# A search over pressure for a given lattice parameter a in HgPbS2 (R3m)

To see at which pressure HgPbS2 (R3m) attains a lattice parameter a of 3.7913 Å, within 0.0060 Å, we run a sequence of calculations with LDA in CP2K 2026.2. We should keep in mind that runs can only be made at the following settings: 0, 1.5, 3, 4.5 and 6 GPa.

Starting at 0 GPa, we find 3.9031 Å.

The value so far is too high. Since pressure usually shortens the lattice parameters, the next setting should lie on the side this indicates, and so we take 1.5 GPa, which gives 3.8717 Å.

If we draw a straight line through the last two points, it meets the target near 5.3 GPa. We take 6 GPa, the closest setting we have, and obtain 3.7895 Å.

That lies within the tolerance of the target, so the search ends here.